At which biaxial strain in the (11-20) plane does GeSiC2 (R3m) have a volume per atom of 10.865 Å³? A deviation of up to 0.030 Å³ is accepted. The search uses PBEsol calculations run in Quantum ESPRESSO 7.5. The set of accessible settings is limited to -3.6, -2.4, -1.2 and 0 %.

At 0 %, the first run gives 11.543 Å³. Status: the value is too high. Known relation: stretching a crystal usually gives it more volume. Next setting: -1.2 %. Result: 11.308 Å³. A straight line through the last two runs reaches the target at about -3.5 %. The nearest available setting is -3.6 %. It gives 10.863 Å³. This value is within the tolerance around the target of 10.865 Å³. The search is complete after three runs.